Which biaxial strain in the (0001) plane gives VAsCl (P3m1) a density of 5.180 g/cm³, within 0.006 g/cm³? Calculations with LDA in CP2K 2026.2 settle this. We can run the calculations only at -2, -1, 0, +1 and +2 %.

Starting at 0 %, we obtain 5.146 g/cm³.

The current value is too low. Physics tells us that stretching a crystal usually lowers its density. On that basis we pick -1 % next and get 5.183 g/cm³.

The result falls within the tolerance, and we stop after two runs.